Target: a mean nearest-neighbour distance of 2.416 Å for FeCo (CsCl type), within 0.003 Å. The setting varied is pressure, and each run uses EAM in LAMMPS 22 Jul 2025. Runs can be performed only at 0, 5, 10 and 15 GPa.

A first run at 0 GPa yields 2.454 Å. So far the value is too high. It is known that pressure usually brings the atoms closer together. Accordingly, 10 GPa is tried next and gives 2.415 Å. The result is close enough to the target, and no further runs are needed. By interpolation between the runs, the setting for exactly 2.416 Å is about 9.74 GPa.